Finding the pressure at which TaVSe5 (I4mm) reaches a target density

Question: what pressure gives TaVSe5 (I4mm) a density of 4.5 g/cm³, within 0.1 g/cm³? The runs below use PBEsol as implemented in GPAW 26.7.0. Runs are available at 0, 2, 4 and 8 GPa and at no other settings.

The first run, at 8 GPa, gives 6.7 g/cm³. The value so far is too high. Since pressure raises the density, I moved to 4 GPa, which gives 4.5 g/cm³. That is within the tolerance, so the search ends here.